Locating a target volume per atom within a set of crystals that contain silver

Among 16 crystals that contain silver, we searched for one with a volume per atom of 15.53 Å³, within 0.80 Å³, calculating one candidate at a time with VASP 6.6.1 at the LAK level. The following table lists the mean atomic mass, already known, for each of the candidates.

| candidate | mean atomic mass (u) |
|---|---|
| AgBr (rock salt) | 93.9 |
| Li2AlAg (F-43m) | 37.2 |
| LaInAg2Se2O2 (P4mm) | 82.4 |
| Sr2AgSbO6 (I4/m) | 50.1 |
| Cs2AgBiCl6 (Fm-3m) | 79.5 |
| NbCo2Ag (Heusler) | 79.7 |
| AgBiF4 (Pmn2_1) | 65.5 |
| TiAl2Ag (P4/mmm) | 52.4 |
| GaAgO2 (R-3m) | 52.4 |
| Cs2AgSbI6 (Fm-3m) | 125.7 |
| AgW (CsCl type) | 145.9 |
| CoAgO2 (R-3m) | 49.7 |
| Ag3BrCl2 (P-6m2) | 79.1 |
| LiAgS (half-Heusler) | 49.0 |
| Ag3AsO4 (P-43n) | 57.8 |
| NaAgCl2 (R-3m) | 50.4 |

Since earlier results for crystals that contain silver show that a higher mean atomic mass mostly goes with a larger volume per atom, the candidates are chosen with this in mind.

The search starts with AgW, which yields a volume per atom of 17.02 Å³. As the result is too high, Cs2AgSbI6 was taken next because of its lower mean atomic mass, 125.7 u, and it gives 45.52 Å³. The result for Cs2AgSbI6 runs counter to the rule of thumb and lies further from the target, so the mean atomic mass does not settle the matter by itself. With the result above the target, we turned to Li2AlAg, whose mean atomic mass of 37.2 u is lower, and found 15.98 Å³. This crystal is therefore the one that was looked for, and the search ends after three runs.